**Finding the right mean nearest-neighbour distance among crystals that contain gallium**

Which of 16 crystals that contain gallium had a mean nearest-neighbour distance of 2.18 Å, within 0.04 Å? The mean nearest-neighbour distance was calculated for one candidate at a time with r2SCAN in VASP 6.6.1.

For each candidate, the mean atomic mass was known beforehand:

| candidate | mean atomic mass (u) |
|---|---|
| Al3GaSb4 (Pmm2) | 79.7 |
| AlGaTeS2 (Pmm2) | 57.7 |
| BaAlGa (P-6m2) | 78.0 |
| Ga3SbAs2 (P2/m) | 80.1 |
| ScGa3N4 (Pm-3m) | 38.8 |
| Y2GaInSe6 (P-3m1) | 83.6 |
| GaBi2SbTe6 (Cm) | 137.5 |
| AlGa3SbN3 (Pmm2) | 50.0 |
| Ga3In2SbAs4 (Cm) | 86.0 |
| AlGaPN (Pmn2_1) | 35.4 |
| Al2GaIn2B3P8 (Pm) | 39.6 |
| GaInSe3 (I4/mcm) | 84.3 |
| Ga3B2SbAs3N3 (P31m) | 51.6 |
| YGa3 (Cu3Au type) | 74.5 |
| GaAgSe2 (P-4m2) | 83.9 |
| Sc2Ga (P6_3/mmc) | 53.2 |

For crystals that contain gallium, earlier results suggested that a higher mean atomic mass usually meant a larger mean nearest-neighbour distance, so the search followed that lead. The search began with YGa3, which gave 3.00 Å. The value was too high, pointing to a lower mean atomic mass. The next candidate, AlGaPN with 35.4 u, gave 2.02 Å. A straight line through the last two results put the target at a mean atomic mass of about 41.8 u. Of the remaining candidates, Al2GaIn2B3P8 came nearest, with 39.6 u, and it gave 2.17 Å. This was the crystal in question, since its value lay within the tolerance of the target.